In this example, the question is at which pressure the electronic permittivity of MgZnO2 (R3m) reaches 3.76, within 0.01. To answer it, we run calculations with PBE in VASP. Before you choose, check which settings are available. The calculations exist only for 0, 3, 6 and 12 GPa.

Starting at 0 GPa, the result is 3.83.

The first run already used a setting at the end of the range, and its value came out too high. That leaves only the settings on one side of it, so the next run uses 6 GPa. It gives 3.76. This result is close enough to the target of 3.76, and the search stops here after two runs.